This section traces a search for the share of P replaced by As at which the density of ZnGeP2 (I-42d) equals 4.0 g/cm³, within 0.1 g/cm³, based on PBE calculations performed in the unnamed plane-wave code. Calculations are available only at the following settings: 0, 25, 50, 75 and 100 %.

We begin at 50 %, where the calculation yields 4.6 g/cm³.

Being above the target, this result calls for a second run to fix the direction. At 100 %, the value is 5.1 g/cm³.

The last step went the wrong way, so the next run is on the other side, at 0 %. It gives 4.0 g/cm³.

This meets the target of 4.0 g/cm³ within the tolerance, which concludes the search after three runs.